**Search over share of As replaced by P for a target lattice parameter c in AlGaIn2As4 (Pmm2)**

Goal: find the share of As replaced by P at which AlGaIn2As4 (Pmm2) has a lattice parameter c of 5.9844 Å within 0.0100 Å, using PET-OMat-S calculations in UPET 0.3.1. Runs are possible only at 0, 25, 50, 75 and 100 %.

The search begins at 50 %, with a result of 5.8686 Å. One point cannot show which way raises the value, so a second run is made at 25 %: 5.9233 Å.

Right direction, but short of the target. Going on to 0 % gives 5.9844 Å. This falls within the tolerance, so the search for 5.9844 Å ends with three runs.